## Finding the pressure that gives ZnS (wurtzite) a target elastic constant C12

For ZnS (wurtzite), the elastic constant C12 should come to 81.39 GPa, within 2.00 GPa. Calculations with PBEsol in VASP determine the pressure needed. Calculations are available only at the following settings: 0, 2.5, 5 and 10 GPa.

The search begins at 0 GPa, with a result of 59.89 GPa.

Starting at an extreme setting gave a value below the target. The remaining candidates therefore all lie on one side, and 5 GPa is tried next. The result is 81.81 GPa.

The search is complete, since the result now meets the target of 81.39 GPa within the tolerance. It used two runs.